For Ba3Ti2SnO9 (P4/mmm), I'm looking for the pressure that gives a density of 6.9 g/cm³ ± 0.1 g/cm³, using rigid-ion Morse in LAMMPS. The settings we could run are 0, 4, 8 and 12 GPa. Nothing in between was computed.

The first calculation, at 0 GPa, gives 6.4 g/cm³. Pressure raises the density. Given that the value is too low, 8 GPa is the sensible next setting, and it gives 6.7 g/cm³. A straight line through the last two runs reaches the target at about 13.3 GPa. The nearest available setting is 12 GPa, which gives 6.9 g/cm³. That is within the tolerance, so the search stops here.